# Selection by mean nearest-neighbour distance from crystals of three elements

The search covers 12 crystals of three elements. Mean nearest-neighbour distance is calculated successively with PBEsol+D3(BJ)-ATM in the unnamed code until a value within 0.030 Å of 1.958 Å is found.

Mean atomic mass of the candidates, known in advance:

| candidate | structure | mean atomic mass (u) |
|---|---|---|
| Ga4SbP3 | P-43m | 62 |
| ZrGeO4 | I-4m2 | 38 |
| Al2AsP | P3m1 | 40 |
| Ga3AsP2 | P3m1 | 58 |
| ReMoS4 | P-6m2 | 68 |
| Zr4Se3S5 | Cm | 64 |
| Mg4TeSe3 | Pm-3m | 58 |
| ZnHg3Te4 | P-43m | 147 |
| TaMo3S8 | P-6m2 | 60 |
| YAlO3 | R-3c | 33 |
| Al3AsP2 | P3m1 | 36 |
| Hf3SnO8 | P2 | 65 |

In earlier results for crystals of three elements, mean atomic mass and mean nearest-neighbour distance mostly rise together: a higher mean atomic mass means a larger mean nearest-neighbour distance. This informs which candidate is tried.

First calculated: Mg4TeSe3, with a mean nearest-neighbour distance of 2.756 Å.

The value is too high. Al3AsP2, whose mean atomic mass is lower at 36 u, is calculated next and gives 2.364 Å.

Above target. A candidate with a lower mean atomic mass is taken: YAlO3, mean atomic mass = 33 u, giving 1.946 Å.

This is the crystal being searched for, and the search ends.